A screen of crystals that contain silicon for a chosen maximum zone-centre phonon frequency without LO shift

The goal is a maximum zone-centre phonon frequency without LO shift of 317.6 cm⁻¹, within 20.0 cm⁻¹, among 9 crystals that contain silicon. Each candidate is calculated in turn, using PET-OMat-S in UPET. Each candidate's mean atomic mass is known beforehand and given below.

| candidate | structure | mean atomic mass (u) |
|---|---|---|
| BaSiBH | P3m1 | 44.31 |
| TiNi2IrSi8 | Cmmm | 48.51 |
| NiPt7Si7Ge | Pm | 105.84 |
| ZrHfV2Si4 | Pm | 60.49 |
| Ti2TaRuSi4 | Pmmm | 61.26 |
| Zr5SiN8 | F-43m | 42.59 |
| Si3Ge6SnPb2 | P31m | 87.76 |
| TiTaSiGe | Cm | 82.38 |
| SiSnC2 | I-42d | 42.70 |

Guiding the search is a trend seen earlier in crystals that contain silicon, whose members with a higher mean atomic mass mostly show a lower maximum zone-centre phonon frequency without LO shift.

1. First up is TiNi2IrSi8: 377.9 cm⁻¹.
2. The value lies above the target. Next is ZrHfV2Si4, whose mean atomic mass of 60.49 u is higher, and it gives 429.9 cm⁻¹.
3. The rule of thumb fails for ZrHfV2Si4, whose result moved away from the target. Mean atomic mass is not everything, so we keep going. With the result too high, we turn to Ti2TaRuSi4, which has a higher mean atomic mass (61.26 u). Result: 392.9 cm⁻¹.
4. With the result too high, we turn to Si3Ge6SnPb2, which has a higher mean atomic mass (87.76 u). Result: 328.5 cm⁻¹.

This crystal is the one sought, so the search ends after four runs.